Matching a wanted density of states near the Fermi level within crystals of space group P4/mmm that contain nitrogen

Which of these 15 crystals of space group P4/mmm that contain nitrogen has a density of states near the Fermi level of 0.309 states/eV per atom, within 0.020 states/eV per atom? We calculate the density of states near the Fermi level one candidate at a time with PBEsol in Quantum ESPRESSO 7.5.

The table below collects the mean nearest-neighbour distance of each candidate, taken from earlier calculations.

| candidate | mean nearest-neighbour distance (Å) |
|---|---|
| HfNbN2 | 2.22 |
| ZrNbCN | 2.24 |
| TiWN2 | 2.13 |
| ZrTiCN | 2.20 |
| TaWN2 | 2.17 |
| MgZr2IN3 | 2.30 |
| HfSiCN | 2.16 |
| Nb2CN | 2.21 |
| HfNbCN | 2.23 |
| RuMoN2 | 2.12 |
| NbVN2 | 2.12 |
| HfWN2 | 2.20 |
| TaWCN | 2.16 |
| HfVN2 | 2.16 |
| TiVCN | 2.07 |

Earlier results for crystals of space group P4/mmm that contain nitrogen show that those with a larger mean nearest-neighbour distance mostly have a lower density of states near the Fermi level. We use this to guide the choice.

Starting with TiWN2, we get a density of states near the Fermi level of 0.503 states/eV per atom.

Too high. Going to a larger mean nearest-neighbour distance, we tried ZrTiCN (2.20 Å) and got 0.321 states/eV per atom.

This is the one we were looking for, found after two runs.